# Finding the strain along [0001] under uniaxial stress that gives SiGe3 (P3m1) a desired mean nearest-neighbour distance

To find out which strain along [0001] under uniaxial stress gives SiGe3 (P3m1) a mean nearest-neighbour distance of 2.4372 Å, within 0.0007 Å, we carry out a series of PBE calculations in GPAW. Calculations are available only at the following settings: -1.5, -1, -0.5 and 0 %.

We begin at 0 % and obtain 2.4501 Å. With the result too high, we can rely on a simple physical fact: stretching a crystal usually moves its atoms apart. The setting that this suggests next is -1 %, and it gives 2.4412 Å. Following a straight line through the previous two results leads to about -1.45 %, so the next run is at -1.5 %. It gives 2.4369 Å. The result lies within the tolerance of the target value, so no further runs are needed.